The question addressed is which of 10 crystals that contain yttrium has a mean nearest-neighbour distance of 1.957 Å, within 0.010 Å. The mean nearest-neighbour distance is calculated one candidate at a time with PBE in the unnamed code.

For all candidates, the mean atomic mass is known in advance. The values are given in the following table.

```
candidate   structure  mean atomic mass (u)
YAlIn2         P4/mmm                  86.4
LaYFe2O6       P4/mmm                  43.5
YScAl2O6          R32                  28.4
YSc2GaN4          R3m                  38.1
La2Lu2Y2O9       P3m1                  63.3
YNiC2            Amm2                  42.9
YScNb2O8           P2                  37.3
LaYGa2O6          R32                  46.3
LaYV2O6        P4/mmm                  42.6
Ba2YCo4O8        Cmmm                  48.5
```

For crystals that contain yttrium, it is known from earlier results that a higher mean atomic mass mostly goes with a larger mean nearest-neighbour distance. Candidates are chosen with this in mind.

A first calculation was made for La2Lu2Y2O9, giving 2.315 Å. That is too high, so the next candidate should have a lower mean atomic mass: Ba2YCo4O8, with a mean atomic mass of 48.5 u. It gives 2.043 Å. A linear estimate from the last two results places the target near a mean atomic mass of 43.8 u. The closest remaining candidate is LaYFe2O6, at 43.5 u, for which 2.064 Å was obtained. With LaYFe2O6, the result moved in the wrong direction, contrary to the rule of thumb. The mean atomic mass alone is evidently not decisive, and the search was carried on. Since the result was too high, YSc2GaN4 was chosen next for its lower mean atomic mass of 38.1 u. A value of 2.257 Å was obtained. Contrary to the rule of thumb, YSc2GaN4 gave a value further from the target, which shows that the mean atomic mass does not decide the matter alone. The search was then continued. Since the result was too high, YScAl2O6 was chosen next for its lower mean atomic mass of 28.4 u. A value of 1.949 Å was obtained. The target of 1.957 Å is met by this crystal, so the search is ended here.